Among 9 crystals of three elements, we look for one with a band gap of 3.442 eV ± 0.090 eV. Candidates are calculated one by one with HSE06 in VASP.

Each candidate's volume per atom, as found in earlier calculations, is given in the table.

| candidate | volume per atom (Å³) |
|---|---|
| LaVO4 (I4_1/amd) | 15.12 |
| Al3InP4 (Pmm2) | 21.62 |
| AlAgO2 (P6_3/mmc) | 11.04 |
| CdTiO3 (I4/mcm) | 11.03 |
| Ga2PN (Cm) | 15.35 |
| ZnCN2 (R-3m) | 10.81 |
| Ga3InAs4 (P-43m) | 24.22 |
| Ga4Te5Se (P1) | 31.18 |
| SrSnO3 (Imma) | 13.25 |

The choice uses a trend from earlier results for crystals of three elements: where the volume per atom is larger, the band gap is mostly smaller.

The first candidate is CdTiO3. Its band gap comes out as 3.251 eV. The result is below the target. A smaller volume per atom is needed, so ZnCN2 (10.81 Å³) comes next and gives 3.457 eV. This is the crystal sought, and the search stops here after two runs.